Goal: a minimum direct gap of 2.395 eV for MgAl2Se2S2 (R-3m), within 0.010 eV, by tuning the biaxial strain in the (0001) plane. Calculations: PBE+D3(BJ) in VASP. I can only run the calculations at -2.4, -1.6, -0.8 and 0 %.

Starting at 0 %, I get 2.316 eV. My starting point was already at the end of the range, and the result there was too low. That leaves only one direction to go, so the next run was -0.8 %, which gave 2.396 eV. This is within tolerance, so the search ends after two runs.